A search over crystals of three elements for a chosen value of minimum direct gap

The question is which of 13 crystals of three elements reaches a minimum direct gap of 1.277 eV, within 0.090 eV. We answer it by calculating one candidate after the other with LDA in GPAW with local orbitals. Before these calculations, the structures were relaxed with a different method, r2SCAN+D3(BJ). Before any calculation, we already know the mean atomic mass of each candidate, as listed below.

```
candidate  structure  mean atomic mass (u)
Ga3InSe4        P3m1                    80
SrSnBr4       P4/nmm                    88
Ga3InTe4        P3m1                   104
CdPSe3           R-3                    76
Mo2Se3S       Pmn2_1                    77
Ga4TeSe3        P2/m                    80
PtSnS4          P3m1                    74
TaI2Cl2         Immm                   101
Hg2TeO3         Pma2                    96
WSeS           P-3m1                    98
FeC5O5          C2/c                    18
Sc6Te7Se2       C2/m                    88
ZrTiCl8           P2                    42
```

To choose the next candidate, we use a trend seen in earlier results for crystals of three elements: where the mean atomic mass is higher, the minimum direct gap is mostly smaller.

Our first candidate, PtSnS4, has a minimum direct gap of 1.425 eV. Since we are above the target, we choose a crystal with a higher mean atomic mass. Mo2Se3S, at 77 u, gives 1.208 eV. That is close enough to the target of 1.277 eV, so this crystal is our answer.